A search for a target mean nearest-neighbour distance of Zr2Hf2CuAu (C2/m) by adjusting the biaxial strain in the (010) plane

Using PET-OMat-S in UPET 0.3.1, we search for the biaxial strain in the (010) plane that gives Zr2Hf2CuAu (C2/m) a mean nearest-neighbour distance of 2.91 Å, within 0.01 Å. At settings other than -4.5, -3, -1.5 and 0 %, no runs could be done.

Starting at -4.5 % gives a value of 2.87 Å. Up to this point the value was too low. It is known that stretching a crystal usually moves its atoms apart, so the search moved to -1.5 % and obtained 2.89 Å. The last step went the right way but not far enough, so the next run is at 0 %, further on. It gives 2.91 Å. This is within the tolerance, so the search ended after three runs.